Which of these 13 crystals of space group R-3m has a volume per atom of 11.3 Å³, within 0.9 Å³? The volume per atom is calculated with SCAN in VASP 6.6.1, one candidate at a time. The table below gives the known mean atomic mass for each candidate.

| candidate | mean atomic mass (u) |
|---|---|
| MgZrN2 | 36 |
| CoPtO2 | 72 |
| TaPd | 144 |
| InPb | 161 |
| GaCuO2 | 41 |
| LiRhO2 | 35 |
| Hf8C5 | 114 |
| GaAl3N4 | 26 |
| InAgS2 | 72 |
| ScInTe2 | 104 |
| Hf2Al3Ir | 105 |
| NaYS2 | 44 |
| RbBiSe2 | 113 |

The choice here is guided by earlier results for crystals of space group R-3m, where a higher mean atomic mass has mostly come with a larger volume per atom.

1. Starting with LiRhO2, the calculation gives 9.3 Å³.
2. That is too low, so the next candidate has a higher mean atomic mass: NaYS2, with 44 u. It gives 22.4 Å³.
3. A straight line through the last two results puts the target at a mean atomic mass of about 36 u. Of the candidates left, MgZrN2 comes nearest, at 36 u, and gives 11.4 Å³.

That is close enough to 11.3 Å³, which makes this the crystal the search was after.